Finding the right biaxial strain in the (001) plane for a chosen mean nearest-neighbour distance in Sr (bcc)

We look for the biaxial strain in the (001) plane that gives Sr (bcc) a mean nearest-neighbour distance of 4.0561 Å, within 0.0008 Å. Each run is a PBEsol calculation in VASP 6.6.1. Runs were possible at a fixed set of settings only. These were -0.8, 0, +0.8 and +1.6 %.

At 0 %, the calculation gives 4.0504 Å. The current value is too low. Here the physics helps, since stretching a crystal usually moves its atoms apart. The next setting is therefore +0.8 %. It gives 4.0558 Å. That is within the tolerance, and the search ends.